Calculations with MACE-MPA-0 in MACE determine the strain along [010] under uniaxial stress that brings the volume per atom of W3MoSi8 (C2/m) to 13.424 Å³ within 0.010 Å³. Only the settings -1.5, -0.75, 0, +0.75 and +1.5 % are available for runs.

Run 1 at 0 %: 13.521 Å³. It is known that stretching a crystal usually gives it more volume. With the value too high, this favours -0.75 %, which gives 13.469 Å³. The last two runs, joined by a straight line, put the target near -1.40 %. At -1.5 %, the closest setting available: 13.418 Å³. That matches 13.424 Å³ within tolerance, and the search stops here, after three runs.